The question here is which of 10 crystals of space group Cm has a band gap of 0.7 eV, within 0.1 eV. We calculate the band gap one candidate at a time with r2SCAN+rVV10 in VASP 6.6.1. One thing to keep in mind is that the structures were relaxed with PBEsol before these calculations were done. We don't have to calculate the mean atomic mass. It is already known for all candidates:

| candidate | mean atomic mass (u) |
|---|---|
| Cd5HgSe3S3 | 91.3 |
| Ga5As2P3 | 59.1 |
| GaIn4Sb3P2 | 95.6 |
| YSc2AlGaN5 | 34.6 |
| Al3AsP2 | 36.3 |
| Al2GaInN4 | 36.8 |
| Al2GaIn3As3N3 | 61.2 |
| Ta2Nb3CN4 | 70.9 |
| Al3Ga2InSb6 | 88.8 |
| SnSeS | 76.6 |

Earlier results give a useful rule for crystals of space group Cm: where the mean atomic mass is higher, the band gap is mostly smaller. We let this guide the choice. Our first choice is Al2GaInN4, and we get 2.1 eV. The result exceeds the target. The next choice, SnSeS, has a higher mean atomic mass of 76.6 u and gives 0.7 eV. This is the crystal we were looking for, so the search ends here.